Identifying a crystal with a required ionisation energy among films that contain oxygen

Which of 12 films that contain oxygen has an ionisation energy of 2.6 eV within 0.2 eV? To answer this, candidates were calculated one after another using PBE as implemented in CP2K.

Earlier calculations provide the mean nearest-neighbour distance for every candidate. These values are collected in the following table.

| candidate | crystal structure | film | mean nearest-neighbour distance (Å) |
|---|---|---|---|
| YNbO4(001) | P2/c | 10.5 Å | 1.959 |
| ScGaO3(100) | C2/m | 12.7 Å | 1.910 |
| HfTiO4(010) | P2_1/m | 3.6 Å | 1.871 |
| SnO2(100) | I-4 | 10.0 Å | 1.977 |
| ZrHfO4(100) | Cmmm | 6.8 Å | 1.989 |
| SrCa2O3(001) | – | 14 Å, Sr at the surface | 2.389 |
| HfSnO4(001) | P2/c | 10.6 Å | 2.058 |
| ScAl2GaO6(0001) | – | 9 Å, Sc at the surface | 1.893 |
| CeO2(111) | fluorite | 6.2 Å | 2.345 |
| ZrSiO4(100) | I-4m2 | 3.7 Å | 1.775 |
| SiO2(110) | rutile | 9.0 Å | 1.746 |
| TaNO(010) | P2_1/c | 5.1 Å | 1.915 |

The choice of the next candidate draws on earlier results for films that contain oxygen, in which a larger mean nearest-neighbour distance was mostly accompanied by a lower ionisation energy. The first candidate is ScAl2GaO6(0001), for which the ionisation energy comes out at 3.8 eV. The value lies above the target. The next candidate, ZrHfO4(100), has a larger mean nearest-neighbour distance of 1.989 Å and yields 7.4 eV. For ZrHfO4(100), the value departs from the target instead of approaching it. The mean nearest-neighbour distance alone therefore does not account for the trend. Being above the target, this result points to a larger mean nearest-neighbour distance. SrCa2O3(001), with 2.389 Å, was therefore calculated next and gives 2.7 eV. The search thus ends with this crystal, whose value agrees with the target of 2.6 eV within the tolerance.